Finding the strain along [010] under uniaxial stress that gives SiO2 (C2) a chosen minimum direct gap

At which strain along [010] under uniaxial stress does the minimum direct gap of SiO2 (C2) reach 6.347 eV, within 0.006 eV? This section answers the question with PBE calculations in GPAW with local orbitals. Calculations are available at -2, -1, 0, +1 and +2 % and at no other settings.

The search begins with a run at +2 %, which gives 6.256 eV. The first run used a setting at one end of the range, and its value came out too low. Only settings on one side remain, so the next run uses +1 %. It gives 6.295 eV.

The last two runs define a straight line, which crosses the target at about −0.3 %. At 0 %, the nearest available setting, the result is 6.327 eV. A linear estimate from the last two runs puts the target near −0.6 %. The nearest setting we can use is −1 %. It gives 6.350 eV. With this result close enough to 6.347 eV, the search ends after four runs.